Using PBE+D3 in GPAW, we determined the biaxial strain in the (0001) plane required for the volume per atom of InAgAu3 (P3m1) to equal 20.23 Å³ within 0.03 Å³. Runs are available at -1, 0, +1 and +2 % and at no other settings.

The first run was performed at 0 % and gave 20.39 Å³. The next setting, -1 %, was selected on physical grounds: the value so far was too high, and stretching a crystal usually gives it more volume. This run gave 20.24 Å³. With this value inside the tolerance, the search was concluded.